Using PET-OMat-S in UPET 0.3.1, we calculate the Young's modulus of 11 crystals of space group Amm2 that contain germanium one by one until a value of 103.03 GPa, within 10.00 GPa, is found. Earlier calculations provide the volume per atom of each candidate, listed as follows.

| candidate | volume per atom (Å³) |
|---|---|
| NbWSi2Ge2 | 15.091 |
| Cu4Hg2GeSnS8 | 21.142 |
| Gd2SiGe | 23.159 |
| Ge3Pb4C | 29.727 |
| TaWSi2Ge2 | 15.049 |
| ScNbGe2 | 18.218 |
| WGeO5 | 13.018 |
| VWSi2Ge2 | 14.248 |
| TaWSi3Ge | 14.614 |
| VMoSi3Ge | 13.717 |
| Mn3Ru3Ge2 | 13.557 |

For crystals of space group Amm2 that contain germanium, earlier results indicate that the Young's modulus is mostly lower where the volume per atom is larger. This trend guides the search. The first candidate is TaWSi3Ge, with a calculated Young's modulus of 332.26 GPa. Since the result exceeds the target, the next candidate has a larger volume per atom. This is Gd2SiGe (23.159 Å³), which gives 96.81 GPa. This crystal meets the target, and no further candidates are examined.